This page tracks a search among 11 crystals of space group Cm. The goal is a minimum direct gap of 0.33 eV, give or take 0.05 eV. Candidates are calculated one by one with PBEsol in GPAW. Earlier calculations cover the mean nearest-neighbour distance of each candidate. The values are collected in this table.

| candidate | mean nearest-neighbour distance (Å) |
|---|---|
| TiSn3Se2S6 | 2.50 |
| Al4As3P | 2.42 |
| Al4GaAs5 | 2.46 |
| Zr2Hf2SeS7 | 2.55 |
| Al6Sb3AsP2 | 2.46 |
| Al3In5AsP7 | 2.45 |
| Ge6TeSe5 | 2.67 |
| Al2InSbP2 | 2.44 |
| Al5In3Sb4As2P2 | 2.52 |
| Al5InAs6 | 2.47 |
| ZnCd3Te4 | 2.72 |

Earlier results for crystals of space group Cm show a trend. Those with a larger mean nearest-neighbour distance mostly have a smaller minimum direct gap. We use this to guide the choice.

We start with Al4GaAs5. The result is 1.54 eV. Since the value is too high, we look for a larger mean nearest-neighbour distance. Ge6TeSe5 has 2.67 Å. It gives 0.33 eV. This crystal matches the target within the tolerance. The search is done.